# Finding the biaxial strain in the (111) plane that gives AlP (zinc blende) a chosen maximum zone-centre phonon frequency without LO shift

This section looks for the biaxial strain in the (111) plane that gives AlP (zinc blende) a maximum zone-centre phonon frequency without LO shift of 422 cm⁻¹, allowing a tolerance of 1 cm⁻¹. The calculations were carried out with PBEsol in VASP. For this part of the report, the only settings that could be modelled were 0, +1, +2 and +3 %.

Starting at 0 % gives a value of 434 cm⁻¹. The first run used the setting at one end of the available range, and the value it gave was too high. This meant that only the settings on one side of it were left to try, so the next run used +1 %, which gave 429 cm⁻¹. A linear estimate from the last two runs puts the target at roughly +2.4 %, so the next run was at +2 %, the closest setting available. It gives 425 cm⁻¹. The last two runs, joined by a straight line, point to about +2.8 %. At +3 %, the closest setting to that, the value is 422 cm⁻¹. This lies close enough to the target of 422 cm⁻¹, and the search was therefore stopped after four runs.